### Matching a set ionisation energy within a group of films with (11-20) faces

Task: find which of 13 films with (11-20) faces has an ionisation energy of 7.4 eV within 0.1 eV, calculating the ionisation energy with PBEsol in SIESTA for one candidate at a time.

Earlier calculations give the mean nearest-neighbour distance of each candidate:

```
candidate         crystal structure   film  mean nearest-neighbour distance (Å)
MgCdSe2(11-20)                 P3m1  4.3 Å                                 2.55
CaZn2SbAs(11-20)               P3m1  6.4 Å                                 2.62
CdHgS2(11-20)                   R3m  6.2 Å                                 2.49
GaInSb2(11-20)                 P3m1  4.5 Å                                 2.67
Si3C(11-20)                     R3m  3.4 Å                                 1.93
RbBrO3(11-20)                   R3m  9.2 Å                                 1.95
MgCdTe2(11-20)                  R3m  7.0 Å                                 2.78
CsAsF6(11-20)                   R-3  3.7 Å                                 1.95
BaSrF4(11-20)                  R-3m  4.3 Å                                 2.42
Ga2SbAs(11-20)                  R3m  6.3 Å                                 2.52
Al2O3(11-20)                    R-3  7.2 Å                                 1.81
InCuO2(11-20)                  P3m1  3.5 Å                                 1.96
Pb2SeS(11-20)                  R-3m  4.3 Å                                 2.76
```

Among films with (11-20) faces, a larger mean nearest-neighbour distance has mostly gone with a lower ionisation energy in earlier results, and the choice follows this.

The first run, for CaZn2SbAs(11-20), gives 4.0 eV. The result is too low. Al2O3(11-20), with the smaller mean nearest-neighbour distance of 1.81 Å, follows and gives 7.4 eV. The result meets 7.4 eV within the tolerance, and this crystal is the one looked for.